The goal is an elastic constant C11 of 225.50 GPa, within 10.00 GPa, among 12 crystals of the CsCl type. We calculate candidates one by one with r2SCAN in GPAW. The table below lists the mean nearest-neighbour distance of each candidate from earlier calculations.

```
candidate	mean nearest-neighbour distance (Å)
YZn	3.084
LaMg	3.451
CdAg	2.895
ScCo	2.688
GaAg	2.824
ZnIn	2.990
ZrZn	2.877
ScCu	2.807
AlRh	2.589
NiSn	2.740
ScRu	2.769
VRu	2.605
```

Earlier results for crystals of the CsCl type show that those with a larger mean nearest-neighbour distance mostly have a lower elastic constant C11. We use this to guide the choice.

1. We begin with AlRh and obtain an elastic constant C11 of 318.74 GPa.
2. We need a lower result, so we take ScCu, with a larger mean nearest-neighbour distance of 2.807 Å. The calculation gives 140.48 GPa.
3. From the last two points, a straight line gave about 2.703 Å for the mean nearest-neighbour distance at the target. ScCo, with 2.688 Å, was nearest among those left and gave 226.40 GPa.

This crystal matches the target of 225.50 GPa, and the search ends.